### The pressure that gives ZnO (wurtzite) a chosen volume per atom

At which pressure does the volume per atom of ZnO (wurtzite) reach 11.270 Å³? A deviation of 0.030 Å³ is allowed. The runs use Tersoff in LAMMPS. The settings at which a calculation may be performed are restricted to 0, 2.5, 5 and 7.5 GPa.

The first result is 11.792 Å³. It comes from the run at 0 GPa.
So far the result was too high. It is known that pressure lowers the volume per atom. That pointed to 5 GPa as the next setting. The run gave 11.420 Å³.
A linear estimate puts the target near 7.0 GPa. The nearest setting available is 7.5 GPa. There the result is 11.256 Å³.
The value is close enough to the target. No further runs are needed.

All runs are collected in the table below. The order is the order of calculation.

```
pressure (GPa)  volume per atom (Å³)
0                             11.792
5                             11.420
7.5                           11.256
```